Choice of the share of S replaced by Se for a given density of S (P4/mmm)

This section finds the share of S replaced by Se that gives S (P4/mmm) a density of 5.8 g/cm³. The tolerance is 0.1 g/cm³. PET-OMat-S calculations in UPET 0.3.1 are used. The choice of setting is limited to 0, 37.5, 50, 87.5 and 100 %.

The first run, at 87.5 %, gives 5.5 g/cm³. Too low. A second run at 50 % is needed to see the trend. It gives 4.6 g/cm³.

From a straight line through the last two points, the target lies at about 100 %. The run at 100 % gives 5.8 g/cm³. The target is met within the tolerance, and the search is complete.